### Which strain along [0001] under uniaxial stress gives the wanted mean nearest-neighbour distance for GaInAsN (R3m)

The task is to find the strain along [0001] under uniaxial stress at which the mean nearest-neighbour distance of GaInAsN (R3m) reaches 2.1589 Å, within 0.0008 Å. Calculations with SevenNet-l3i5 in SevenNet answer it. The search is limited to -2, -1, 0, +1 and +2 %. Runs cannot be made at any other setting.

First run: at 0 %, the value is 2.1569 Å.

The value so far is too low. It is known that stretching a crystal usually moves its atoms apart. The next setting is therefore +2 %. It gives 2.1648 Å.

The runs at 0 % and +2 % lie on either side of the target. The setting +1 % lies between them. There the value is 2.1608 Å.

The search ends without a match. The results for 0 % and +1 % bracket 2.1589 Å. No setting lies between them. Neither is close enough. The best is +1 %, which gives 2.1608 Å. A line through both results crosses the target near +0.5 %.